# Strain along [100] under uniaxial stress as a route to a target volume per atom in Al2Ru (Fddd)

Task: find the strain along [100] under uniaxial stress that gives Al2Ru (Fddd) a volume per atom of 13.739 Å³, within 0.020 Å³. The answer comes from PET-MAD-S 1.6 calculations done in UPET 0.3.1. Only -2, -1, 0, +1 and +2 % are possible as settings for the runs.

The first run, at 0 %, gives 13.796 Å³. The current result is too high, and stretching a crystal usually gives it more volume. The search therefore continues with −2 %, which gives 13.610 Å³. By a linear estimate from the last two runs, the target lies at about −0.6 %. The next run uses the nearest setting, −1 %, and gives 13.705 Å³. The target of 13.739 Å³ falls between two neighbouring settings, −1 % and 0 %. Neither result is close enough. The closer of the two is −1 %, which gives 13.705 Å³. Drawing a straight line between the results, the target corresponds to about −0.6 %.